The search covers 8 crystals of space group C2/m. The goal is a formation energy of −0.542 eV/atom, within 0.070 eV/atom. Each candidate is calculated in turn with MACE-MPA-0 in MACE 0.3.16. Earlier calculations give the mean nearest-neighbour distance for each candidate. They are listed below.

```
candidate  mean nearest-neighbour distance (Å)
Ni2Au                                   2.5772
Pt2W3Si4                                2.5726
ZnGa4CdO8                               1.9581
CdBiS2Br                                2.6720
Ca2SnPbO6                               2.1507
TaAsP                                   2.4885
TaWSi2Ge2                               2.6843
Mg2Zn                                   2.8095
```

The candidates are crystals of space group C2/m. In earlier results for such crystals, a larger mean nearest-neighbour distance mostly went with a higher formation energy. This rule guides the search.

The search starts with Pt2W3Si4. The result is −0.178 eV/atom. This is above the target. A candidate with a smaller mean nearest-neighbour distance is needed, and TaAsP (2.4885 Å) is chosen. It gives −0.545 eV/atom. Its value meets the target of −0.542 eV/atom. This is the crystal that was looked for.